# Which pressure gives In5Ni2Ag2Bi (P3m1) the lattice parameter a we want?

I want the lattice parameter a of In5Ni2Ag2Bi (P3m1) to come to 4.492 Å, within 0.001 Å, and I search for the pressure that achieves this with PBEsol calculations in VASP. I can only run the calculations at 0, 0.5, 1, 1.5 and 2 GPa, so the answer must be picked from these settings.

I begin with 2 GPa, which yields 4.486 Å. The value so far is too low. Since pressure usually shortens the lattice parameters, I know which side to search on, and I try 1.5 GPa next. It gives 4.493 Å. That is close enough to 4.492 Å, and the search ends. By interpolation between runs, the setting for exactly 4.492 Å is about 1.571 GPa.